Which of 13 crystals that contain nitrogen has a band gap of 0.833 eV within 0.200 eV? The band gap is calculated with G0W0@PBE in VASP, one candidate at a time. All crystal structures were relaxed beforehand with PBE. The mean atomic mass of each candidate is already known:

| candidate | structure | mean atomic mass (u) |
|---|---|---|
| Sc2Al3BN6 | P3m1 | 22 |
| AlB2N3 | Cmc2_1 | 15 |
| InBN2 | Cm | 38 |
| AlGa2In3N6 | P31m | 50 |
| MgGeN2 | R3m | 31 |
| Sc2AlGaN4 | Cm | 30 |
| ScAl3N4 | Pm | 23 |
| ZrSiN2O | Cc | 33 |
| Ca3PN | Pm-3m | 33 |
| Ca3SbN | Pm-3m | 51 |
| YAlGaN3 | Imm2 | 38 |
| Al2GaBN4 | Pm | 24 |
| Y2AlInN4 | P-4m2 | 47 |

Previous results for crystals that contain nitrogen link a higher mean atomic mass mostly to a smaller band gap, and the choice is based on this. The first candidate, ScAl3N4, gives 4.725 eV. Too high. The next candidate has a higher mean atomic mass: Y2AlInN4, at 47 u, gives 0.754 eV. The search therefore ends here, with this crystal as the one sought.